The question here is the biaxial strain in the (0001) plane at which ZnCdSeS (P3m1) attains a density of 5.182 g/cm³, within 0.008 g/cm³, and it is answered by calculations with Stillinger-Weber in LAMMPS 22 Jul 2025. Runs could be performed at -2.25, -1.5, -0.75 and 0 % and at no other settings.

The search begins at 0 %, which gives 5.081 g/cm³. The value so far was too low. Since stretching a crystal usually lowers its density, the next run moved to -1.5 %, which gave 5.184 g/cm³. That result is within the tolerance, and no further runs were needed. Interpolating between the runs places the exact value of 5.182 g/cm³ at about -1.471 %.